For MgCu2Se2 (P-4m2), we look for the strain along [100] under uniaxial stress at which the volume per atom comes to 20.243 Å³, within 0.006 Å³. Each run is a calculation with PBE in GPAW 26.7.0. Calculations are available only at the following settings: -0.5, 0, +0.5 and +1 %.

We start at 0 % and obtain 20.256 Å³.

The value so far is too high. Since stretching a crystal usually gives it more volume, the next setting should lie on the side this indicates, so we try -0.5 %. It gives 20.228 Å³. No available setting meets the target. The neighbouring settings -0.5 % and 0 % give results on either side of 20.243 Å³, yet both fall outside the tolerance. The nearest is 0 %, with 20.256 Å³, and linear interpolation between the two places the target at about -0.23 %.